We want the pressure at which SrCeCuO4 (I4mm) has a density of 6.63 g/cm³, give or take 0.03 g/cm³, and find it with SevenNet-0 in SevenNet 0.13.0. The set of possible runs is fixed: 0, 5, 10 and 15 GPa.

We start at 0 GPa, which gives 6.37 g/cm³.

The current value is too low. It is known that pressure raises the density, so 5 GPa is the sensible next step. The run at 5 GPa gives 6.64 g/cm³.

That is within the tolerance, and the search is complete.